# Control of the in-plane stress of CdAg3 (Pnnm) by the biaxial strain in the (100) plane

For CdAg3 (Pnnm), the biaxial strain in the (100) plane is sought at which the in-plane stress comes to -0.645 GPa within 0.200 GPa. The runs use PBEsol in VASP. Calculations are available only at the following settings: -1, -0.5, +0.5 and +1 %.

A first run is made at +0.5 %. It gives 0.773 GPa.

The value so far is too high. Since more stretching needs more tensile stress, the next run uses -1 %, which gives -1.552 GPa.

Drawing a straight line through the last two results puts the target near -0.41 %. At -0.5 %, the nearest setting, the value is -0.770 GPa.

The result meets the target of -0.645 GPa within the tolerance, so no further run is needed. The search took three runs.

The complete sequence of runs is summarised below.

| strain (%) | in-plane stress (GPa) |
|---|---|
| 0.5 | 0.773 |
| -1 | -1.552 |
| -0.5 | -0.770 |